## Which of the crystals that contain tellurium has the wanted longitudinal speed of sound

Calculations with PET-OMAD-S in UPET 0.3.1 are used to find which of 11 crystals that contain tellurium reaches a longitudinal speed of sound of 4.088 km/s, within 0.050 km/s. We go through the candidates one by one.

We start from what is known. The following table lists the mean atomic mass of each candidate.

| candidate | structure | mean atomic mass (u) |
|---|---|---|
| Cd4Te2SeS | R3m | 102.0 |
| Pb6Te2Se3S | Pm | 147.3 |
| Mg2TeS | R3m | 52.1 |
| Mg2AlAgTe4 | I-42m | 86.7 |
| Hg2TeSe | P-4m2 | 151.9 |
| Cd5Te4Se | R3m | 115.1 |
| InCuTe2 | C2/m | 108.4 |
| SnPb4Te2Se3 | Cm | 144.0 |
| HgSnTeSe | R3m | 131.5 |
| WSnTe2Se2 | P-1 | 119.3 |
| Cd8TeSe7 | C2/m | 98.7 |

A trend from earlier results guides the choice. Among crystals that contain tellurium, those whose mean atomic mass is higher mostly have a longitudinal speed of sound that is lower.

1. The first candidate is SnPb4Te2Se3, which gives 2.995 km/s.
2. We are below the target, so the next crystal should have a lower mean atomic mass. Mg2AlAgTe4 fits, with 86.7 u, and gives 3.608 km/s.
3. Too low. To bring the value up, we move to a lower mean atomic mass. The next candidate is Mg2TeS with 52.1 u, and it gives 4.369 km/s.

In all, three runs were made, and none produced the crystal we were after. The rule that steered the search, read together with these results, places the wanted mean atomic mass between 52.1 u and 86.7 u. No untried candidate has a value there. The closest was Mg2TeS, at 4.369 km/s.